Search over pressure for a chosen volume per atom of ReWSe4 (P2_1/m)

Calculations with PBE+D3(BJ) in VASP are used to find the pressure at which ReWSe4 (P2_1/m) has a volume per atom of 19.24 Å³, within 0.10 Å³. Calculations can be performed at 0, 2, 4 and 6 GPa only.

At 0 GPa, the first run yields 20.21 Å³. It is known that pressure lowers the volume per atom. As the value so far is too high, 4 GPa is the appropriate next setting. It yields 18.95 Å³. Since the runs at 0 GPa and 4 GPa bracket the target, the next run is placed at 2 GPa. The result is 19.48 Å³. Between 2 GPa and 4 GPa the result passes the target of 19.24 Å³, but both values stay outside the tolerance and no further setting is available. The best result is 19.48 Å³, at 2 GPa. A straight line through the two results reaches the target at about 2.9 GPa.